Finding a crystal with a given bulk modulus among crystals of space group P4/mmm that contain arsenic

We are looking for a crystal among 11 crystals of space group P4/mmm that contain arsenic whose bulk modulus is 57.90 GPa to within 2.00 GPa. The bulk modulus is calculated for one candidate after another, using PET-OMat-S in UPET.

Earlier calculations already give the mean nearest-neighbour distance of each candidate, as listed in the following table.

```json
[
  {"candidate": "Sr2CaAsBr3", "mean nearest-neighbour distance (Å)": 3.07},
  {"candidate": "AlSnAsSe", "mean nearest-neighbour distance (Å)": 2.80},
  {"candidate": "RbSr3AsSe2", "mean nearest-neighbour distance (Å)": 3.10},
  {"candidate": "KPd2As2", "mean nearest-neighbour distance (Å)": 2.74},
  {"candidate": "Mg4PbAs2P2", "mean nearest-neighbour distance (Å)": 2.66},
  {"candidate": "AlPbAsSe", "mean nearest-neighbour distance (Å)": 2.86},
  {"candidate": "SrCa2AsBr3", "mean nearest-neighbour distance (Å)": 3.02},
  {"candidate": "AlGeAsSe", "mean nearest-neighbour distance (Å)": 2.71},
  {"candidate": "NaAs", "mean nearest-neighbour distance (Å)": 3.00},
  {"candidate": "Ba2InAsO6", "mean nearest-neighbour distance (Å)": 2.15},
  {"candidate": "AlInAs2", "mean nearest-neighbour distance (Å)": 2.77}
]
```

To choose among the candidates, we relied on a trend seen in earlier results for crystals of space group P4/mmm that contain arsenic: a larger mean nearest-neighbour distance mostly goes with a lower bulk modulus.

The calculation for Sr2CaAsBr3, the first candidate, gives 32.61 GPa. This is too low, so we next take a crystal with a smaller mean nearest-neighbour distance: AlSnAsSe, whose mean nearest-neighbour distance is 2.80 Å. It gives 62.69 GPa. Drawing a straight line through the last two results, we expect the target near a mean nearest-neighbour distance of 2.84 Å. The closest remaining candidate is AlPbAsSe (2.86 Å), which yields 55.95 GPa. This crystal fulfils the target of 57.90 GPa. It is the one we were looking for, found after three runs.